## How the mean nearest-neighbour distance of C (R-3m) depends on biaxial strain in the (0001) plane: status of the search

For C (R-3m), I want to know at which biaxial strain in the (0001) plane the mean nearest-neighbour distance equals 1.410 Å to within 0.003 Å. I run VASP with r2SCAN+rVV10 at a series of settings to find out. I have set up calculations at -2, -1, 0, +1 and +2 % only. Settings between these values are not possible.

My first calculation was at 0 %. The result is 1.419 Å. The value so far was too high. Since stretching a crystal usually moves its atoms apart, I moved to -1 %, on the side this points to, and obtained 1.405 Å. I found no setting that works. The target of 1.410 Å falls between the results for -1 % and 0 %, and there is no available setting between these two. Both results miss the tolerance. The closest is -1 %, at 1.405 Å. Interpolating linearly, I estimate that the target would be reached at about -0.6 %.